**What biaxial strain in the (110) plane gives Cs3Sb (Fm-3m) the wanted volume per atom**

I search for the biaxial strain in the (110) plane that gives Cs3Sb (Fm-3m) a volume per atom of 49.9 Å³ (tolerance 0.1 Å³), calculating with PBE+D3(BJ) in CP2K. I can only run the calculations at 0, +0.8, +1.6 and +2.4 %.

Run 1, at 0 %, gives 48.7 Å³.

The value so far is too low. Since stretching a crystal usually gives it more volume, I moved to +1.6 %, which gives 49.9 Å³.

The result matches the target of 49.9 Å³ closely enough, so I end the search.